The question is which of 9 crystals with the hcp structure reaches a maximum zone-centre phonon frequency without LO shift of 220.92 cm⁻¹, with a tolerance of 7.00 cm⁻¹. vdW-DF-cx calculations in SIESTA test one candidate at a time.

The following values of volume per atom for the candidates come from earlier calculations.

| candidate | volume per atom (Å³) |
|---|---|
| Au | 17.639 |
| Os | 14.019 |
| In | 26.676 |
| Mg | 22.879 |
| Ag | 17.139 |
| Tl | 29.718 |
| Cu | 11.489 |
| Cd | 20.992 |
| Ti | 16.895 |

Earlier results for crystals with the hcp structure link volume per atom and maximum zone-centre phonon frequency without LO shift: where the volume per atom is larger, the maximum zone-centre phonon frequency without LO shift is mostly lower. This rule guides the search.

1. The search starts with Ti, which gives 193.05 cm⁻¹.
2. The value falls short, so the next candidate has a smaller volume per atom: Os (14.019 Å³), giving 219.61 cm⁻¹.

It is therefore the crystal that was sought, and no further candidates need checking.